Adjusting pressure to reach a target basal-plane Drude plasma energy in Ag (hcp)

For Ag (hcp), the pressure is sought at which the basal-plane Drude plasma energy equals 9.402 eV to within 0.006 eV. The basal-plane Drude plasma energy is calculated with r2SCAN using the unnamed code. The accessible settings are limited to 0, 1.5, 3 and 4.5 GPa, and the answer is therefore confined to these values.

The first run, at 0 GPa, gave 9.308 eV.

Because the first run was made at the extreme setting and its result was too low, the search can proceed in one direction only. The run at 1.5 GPa followed and gave 9.353 eV.

According to a linear estimate based on the last two runs, the target lies at about 3.1 GPa. The nearest possible setting is 3 GPa, and it gave 9.398 eV.

This result falls within the accepted tolerance around the target of 9.402 eV. No further setting was tested.